For Al2GaIn3Sb6 (P3m1), the density depends on the biaxial strain in the (11-20) plane. The aim is to find the setting that gives 5.326 g/cm³ within a tolerance of 0.005 g/cm³, and PBEsol calculations in GPAW are used for this. The settings at which a calculation may be performed are restricted to -1.5, -1, -0.5 and 0 %.

The first run, at 0 %, gives 5.258 g/cm³. It is known that stretching a crystal usually lowers its density. With the current value too low, the setting is therefore moved to -1 %, and 5.323 g/cm³ is obtained. This value is accepted, as it lies within the tolerance of the target.